Which of the crystals of space group I-42m has the wanted longitudinal speed of sound?

The task is to find, among 10 crystals of space group I-42m, a crystal whose longitudinal speed of sound is 4.0 km/s, to within 0.1 km/s. Each candidate is calculated in turn with PBEsol in GPAW. Each candidate's mean nearest-neighbour distance has been calculated before, and the values are summarised below.

```
candidate   mean nearest-neighbour distance (Å)
Cd4TeSeS2                                  2.58
AlCd2AuTe4                                 2.69
LiAlCd2Te4                                 2.68
NaMg2AlSe4                                 2.49
Be2GaCuS4                                  2.16
AlCd2AgTe4                                 2.69
CdAg2SiS4                                  2.29
NaAlCd2Te4                                 2.71
SrLi2GeS4                                  2.39
AlCd2CuTe4                                 2.64
```

Earlier results for crystals of space group I-42m show that those with a larger mean nearest-neighbour distance mostly have a lower longitudinal speed of sound, and this guides the choice of candidates.

We begin with LiAlCd2Te4. Its longitudinal speed of sound comes out as 3.2 km/s.

As the value falls short of the target, a crystal with a smaller mean nearest-neighbour distance is chosen next. This is Cd4TeSeS2, at 2.58 Å, and the result is 3.7 km/s.

Joining the last two results with a straight line points to a mean nearest-neighbour distance near 2.52 Å. The closest remaining candidate is NaMg2AlSe4, at 2.49 Å, which yields 4.0 km/s.

For NaMg2AlSe4 we obtain 4.0 km/s, which meets the target. In total the search needed three runs.